Using the unnamed code with PBEsol, we search for the biaxial strain in the (110) plane that gives Ti4NiRu5 (P4/mmm) a density of 9.155 g/cm³, accepting any result within 0.010 g/cm³ of this value. Runs are available at -1.5, -1, -0.5 and 0 % and at no other setting.

The search opens with a run at -1.5 %, which gives 9.296 g/cm³. As the current result is too high and stretching a crystal usually lowers its density, the search continues on the side this indicates, with -1 %. That run gives 9.239 g/cm³. The change moved the value toward the target without reaching it. The next run is therefore made further on, at 0 %, and yields 9.129 g/cm³. The target lies between the results at -1 % and 0 %, so the next run is made at -0.5 %, between these two settings. It gives 9.183 g/cm³. No setting reaches the target of 9.155 g/cm³ within the tolerance. The results for the neighbouring settings -0.5 % and 0 % lie on either side of it, and 0 %, with 9.129 g/cm³, is the closer one. A straight line through both results crosses the target at approximately -0.24 %.